## Dependence of the band gap of CsGeI2Br (Pmmm) on pressure

At which pressure does CsGeI2Br (Pmmm) attain a band gap of 1.404 eV, to within 0.010 eV? This was determined from PBE calculations performed with ABINIT. Calculations are available only at the following settings: 0, 0.5, 1 and 2 GPa.

The first setting, 0.5 GPa, gives a value of 1.558 eV. This lies above the target. A second run at 1 GPa, needed to determine the direction of change, yields 1.502 eV. A straight line through the last two runs reaches the target at about 1.88 GPa. The nearest available setting, 2 GPa, gives 1.397 eV. With the target of 1.404 eV reproduced within the tolerance, the search is complete.